We have 11 crystals that contain arsenic. We want one whose minimum direct gap is 3.73 eV, give or take 0.10 eV. The minimum direct gap comes from r2SCAN calculations in VASP, one crystal after another. The structures used here come from an earlier relaxation with PBE. The table below gives the mean atomic mass of all candidates. These values are known beforehand.

\begin{tabular}{lrr}
\hline
candidate & structure & mean atomic mass (u) \\
\hline
Sc2AsPO8 & I-4m2 & 27.0 \\
AlIn2SbAs2 & I-4m2 & 88.0 \\
In6AsP5 & R3 & 76.6 \\
KAs4IO6 & P6/mmm & 46.8 \\
KAs4BrO6 & P6/mmm & 42.9 \\
AlGaIn2As4 & P3m1 & 78.3 \\
Sr2BiAsO6 & I4/m & 55.5 \\
Ga4As3P & R3m & 66.8 \\
Cd2As2O7 & C2/m & 44.2 \\
LaTiAsO6 & P312 & 39.7 \\
In5As2P3 & R3m & 81.7 \\
\hline
\end{tabular}

Among crystals that contain arsenic, earlier results link mean atomic mass and minimum direct gap: those with a higher mean atomic mass mostly have a smaller minimum direct gap. This helps us pick. The first candidate is Cd2As2O7. Its minimum direct gap comes out at 2.47 eV. Too low. We move to a lower mean atomic mass and pick Sc2AsPO8, whose mean atomic mass is 27.0 u. This gives 4.46 eV. A straight line through the last two results reaches the target at a mean atomic mass near 33.3 u. The closest candidate still left is LaTiAsO6 (39.7 u), which gives 3.09 eV. The search ends here without a match. The results so far and the search rule place the wanted mean atomic mass between 27.0 u and 39.7 u. No untried candidate falls in that range. The closest result is that of LaTiAsO6, at 3.09 eV.